# Selecting among crystals of space group R3m by elastic constant C13

Among 12 crystals of space group R3m, the one with an elastic constant C13 of 25 GPa, within 2 GPa, was sought by calculating one candidate after another with PET-MAD-S 1.6 in UPET. For each candidate, the mean nearest-neighbour distance is already known from previous calculations and is shown below.

\begin{tabular}{lr}
\hline
candidate & mean nearest-neighbour distance (Å) \\
\hline
Si5Ge2C3 & 1.99 \\
GeSnPb2 & 2.80 \\
NaAgBrF & 2.55 \\
Ga7Sb5As2 & 2.57 \\
Si7Ge2Sn & 2.38 \\
Hg5Se2S3 & 2.60 \\
YSc2InN4 & 2.30 \\
ZnRuP2 & 2.26 \\
ZnPtAs2 & 2.40 \\
Zn5Cd2Se7 & 2.48 \\
CdRuP2 & 2.31 \\
NaAgBrCl & 2.83 \\
\hline
\end{tabular}

Since earlier results for crystals of space group R3m mostly pair a larger mean nearest-neighbour distance with a lower elastic constant C13, candidates were chosen with this in mind.

The first calculation, for Zn5Cd2Se7, gives an elastic constant C13 of 35 GPa. Being too high, the result leads to Ga7Sb5As2, a candidate with a larger mean nearest-neighbour distance of 2.57 Å. Its calculation gives 25 GPa. This is the crystal the search was looking for, so no further candidates were examined.